The task is to find, among 11 crystals that contain aluminium, one whose formation energy is -0.3956 eV/atom within 0.0500 eV/atom. Calculations use PET-MAD-S 1.6 in UPET, one crystal at a time. Known mean nearest-neighbour distance of the candidates, from earlier calculations, is listed below.

| candidate | mean nearest-neighbour distance (Å) |
|---|---|
| Y2TiAlN4 (P-42m) | 2.0358 |
| AlGa6P7 (R3m) | 2.3588 |
| Al3InSb2P2 (Pmm2) | 2.4986 |
| Al12SbAs9P2 (Pm) | 2.4381 |
| AlCuAg (P3m1) | 2.6111 |
| ScAl2Ga3N6 (P31m) | 1.9254 |
| Al3Ga2InN6 (Pm) | 1.9183 |
| LaAl3C3 (P6_3/mmc) | 2.1354 |
| Zn2AlAgSe2S2 (Fmm2) | 2.3564 |
| Zn2AlAg (F-43m) | 2.7228 |
| AlGa2AsP2 (C222_1) | 2.3815 |

Among crystals that contain aluminium, a larger mean nearest-neighbour distance has mostly gone with a higher formation energy in earlier results, and the choice follows this.

1. The search starts with Zn2AlAgSe2S2, which gives -0.8731 eV/atom.
2. Too low, so next is AlCuAg, with its larger mean nearest-neighbour distance (2.6111 Å). It comes out at 0.0056 eV/atom.
3. Joining the last two results by a straight line points to a mean nearest-neighbour distance of about 2.4948 Å. Among the rest, Al3InSb2P2, at 2.4986 Å, is closest. Its result is -0.3657 eV/atom.

That matches the target of -0.3956 eV/atom, so this is the crystal sought. The search ends after three runs.